Sought is a crystal among 12 crystals that contain sodium whose minimum direct gap is 4.758 eV (within 0.200 eV). Candidates are calculated one after the other with PBE, using GPAW. The calculations were done on structures that had previously been relaxed with PBEsol. The table below gives the known mean atomic mass of every candidate.

```
candidate         structure  mean atomic mass (u)
NaBiSeS                 R3m                    86
Na5Br2Cl3              C2/m                    38
Na5Br2Cl3              Immm                    38
NaMgF3     cubic perovskite                    21
NaScHf2O6              Pmm2                    52
NaAg2IBr2              P3m1                    88
NaLi2F3                P2/m                    16
NaTi2BiO6            P4/mmm                    42
NaLi3Se2               Cmme                    34
NaBr              rock salt                    51
Na4H3F                Pm-3m                    14
NaPt2S3                R-3m                    85
```

For crystals that contain sodium, earlier results indicate that the minimum direct gap is mostly smaller when the mean atomic mass is higher. This trend was applied when selecting candidates. First, NaAg2IBr2 is tried, giving 1.383 eV. Since the value is too low, a lower mean atomic mass is looked for. NaTi2BiO6 (42 u) is chosen and gives 2.395 eV. The result is below the target. Na4H3F, whose mean atomic mass is lower (14 u), is calculated next, and 4.741 eV is obtained. The search is complete at this point. The crystal sought is this one, found after three runs.